The question addressed here is which of 12 crystals of space group P4/mmm has an elastic constant C13 of 73 GPa, within 4 GPa. The elastic constant C13 is calculated with SevenNet-0 in SevenNet for one candidate at a time.

The volume per atom of each candidate, known from earlier calculations, is listed in the following table.

| candidate | volume per atom (Å³) |
|---|---|
| Sr2SbF | 30.04 |
| Ba2NbInO6 | 15.01 |
| TiSnPb2O6 | 13.31 |
| Sr2ZrMnO6 | 13.41 |
| Mn2ZnAu | 15.79 |
| NaCaO2 | 13.97 |
| Rb2Sn2O5 | 16.96 |
| ZrTi2NbN4 | 10.77 |
| BaSrRu2O6 | 13.02 |
| KLaZr2O6 | 14.59 |
| TiNbC2 | 10.88 |
| Mg2ZrTiO6 | 12.82 |

Previous results for crystals of space group P4/mmm suggest an opposing trend: where the volume per atom is larger, the elastic constant C13 is mostly lower, and the search draws on this.

1. The search opens with ZrTi2NbN4, for which the elastic constant C13 comes to 128 GPa.
2. Since this is too high, a crystal with a larger volume per atom is taken next: Rb2Sn2O5, with a volume per atom of 16.96 Å³, which gives 31 GPa.
3. A linear estimate from the two latest results gives a volume per atom of about 14.28 Å³ for the target, and NaCaO2, which at 13.97 Å³ comes nearest among the remaining crystals, gives 38 GPa.
4. This falls short of the target, and the search therefore turns to a crystal with a smaller volume per atom, namely TiNbC2 (10.88 Å³). Its result is 134 GPa.
5. From a straight line through the last two results, the target should correspond to a volume per atom of roughly 12.84 Å³, and the nearest remaining candidate, Mg2ZrTiO6 with 12.82 Å³, gives 101 GPa.
6. Because the value exceeds the target, Sr2ZrMnO6 is tried next, since its volume per atom of 13.41 Å³ is larger. It returns 74 GPa.

This is accordingly the crystal that the search set out to find.